PBEsol calculations with FLEUR MaX-R8.1 locate the biaxial strain in the (110) plane giving RbKIBr (P4/mmm) a minimum direct gap of 4.04 eV (tolerance 0.01 eV). The accessible settings are restricted to -1.6, -0.8, 0, +0.8 and +1.6 %.

The run at 0 % returns 3.99 eV.

The result lies below the target. To find the direction, we calculate at -1.6 % and obtain 4.04 eV.

This meets the target of 4.04 eV within tolerance, ending the search after two runs.